The goal is to find the biaxial strain in the (0001) plane at which the Fermi velocity for Ca2N (R-3m) comes to 4.638 ×10⁵ m/s, within 0.010 ×10⁵ m/s. I ran PBEsol calculations in VASP 6.6.1 at several settings. We can only run at -1.5, -0.75, 0, +0.75 and +1.5 %, which means the closest match among those is the best we can report.

The first setting tried is 0 %, which gives 4.570 ×10⁵ m/s. That's too low, and from one run there's no telling which way to go, so the second run is at −1.5 %. It gives 4.701 ×10⁵ m/s. Going by a straight line through the previous two points, the target should be near −0.78 %. At −0.75 %, the nearest setting on offer, the result is 4.635 ×10⁵ m/s. The search ends at −0.75 %, with 4.635 ×10⁵ m/s against 4.638 ×10⁵ m/s, after three runs in total.